**The pressure at which TiAl (P4/mmm) reaches a target change in volume per atom**

Calculations with vdW-DF-cx in VASP 6.6.1 were used to find the pressure at which TiAl (P4/mmm) has a change in volume per atom of -3.022 %, within 0.200 %. The calculations are limited to 2, 4, 6 and 8 GPa.

A first calculation at 8 GPa yielded -5.814 %. At the end of the range, the first run fell short of the target. This leaves only settings on one side as candidates. We therefore turn to 4 GPa. It gives -3.103 %. This meets the tolerance. In total, the search required two runs.